**Search over the biaxial strain in the (001) plane for a target mean nearest-neighbour distance of MnO2 (P4_2nm)**

At which biaxial strain in the (001) plane does the mean nearest-neighbour distance of MnO2 (P4_2nm) come to 1.889 Å, within 0.002 Å? This is determined with SevenNet-l3i5 in SevenNet. Calculations are available for -3, -2, -1 and 0 % only.

The first calculation, at 0 %, results in 1.914 Å. The result is too high, and stretching a crystal usually moves its atoms apart. The next setting is therefore -1 %, for which 1.907 Å is obtained.

Linear estimation from the last two results gives about -3.6 %. At -3 %, the nearest setting available, 1.874 Å is obtained. The target is estimated at about -2.1 % by a straight line through the last two points. A run at -2 %, the nearest available setting, gives 1.890 Å. This is within the tolerance, and the search is ended.